At what biaxial strain in the (100) plane does the volume per atom of YSc2AlN4 (C2/m) reach 12.064 Å³, to within 0.040 Å³? We answer this with calculations using PBE in VASP. Only the settings -2, -1, 0, +1 and +2 % are open to calculation, and no values in between can be tried.

At +1 %, the starting point, the result is 11.891 Å³.
So far the value is too low. Physics gives a clear hint here: stretching a crystal usually gives it more volume. Following that hint, we move to +2 % and obtain 12.071 Å³.
This meets the tolerance, and no further runs are needed.